The task is to find the pressure at which KF (rock salt) has an elastic constant C11 of 127.01 GPa, allowing a deviation of 8.00 GPa. To do so, we perform calculations with PBEsol in VASP. Only the settings 0, 5, 10 and 15 GPa are available for the calculations.

To begin with, we try 0 GPa, and the result is 72.09 GPa. With the first run at an end of the range and its result too low, the remaining candidates lie on one side. 5 GPa is run next and gives 126.53 GPa. The result meets the target of 127.01 GPa within the tolerance, and no further runs are needed.